There are 10 crystals that contain cadmium to choose from. We want a maximum zone-centre phonon frequency without LO shift of 482.46 cm⁻¹, with a tolerance of 10.00 cm⁻¹. The unnamed code computes one candidate at a time with r2SCAN.

Each candidate's mean nearest-neighbour distance was calculated before. The values are listed here.

| candidate | structure | mean nearest-neighbour distance (Å) |
|---|---|---|
| BeCd2Se3 | Cc | 2.38 |
| Be5CdTe6 | P31m | 2.48 |
| Cd5Te2Se3 | R3m | 2.69 |
| Cd2Si2AsP3 | C2 | 2.34 |
| ZnCdSb4 | F222 | 2.78 |
| Cd5Te2Se2S | R3m | 2.66 |
| Zn3Cd2SeS4 | I-4m2 | 2.42 |
| ThCd2 | P6/mmm | 3.08 |
| MgCd2HgS4 | I-42m | 2.49 |
| Cd5TeSeS3 | R3m | 2.59 |

The choice rests on earlier results for crystals that contain cadmium. There, a larger mean nearest-neighbour distance mostly comes with a lower maximum zone-centre phonon frequency without LO shift.

The first candidate is ThCd2. Its maximum zone-centre phonon frequency without LO shift comes out as 143.12 cm⁻¹.

The value falls short of the target. We pick a smaller mean nearest-neighbour distance. Be5CdTe6 has 2.48 Å and yields 476.92 cm⁻¹.

That is the crystal we wanted. The search took two runs.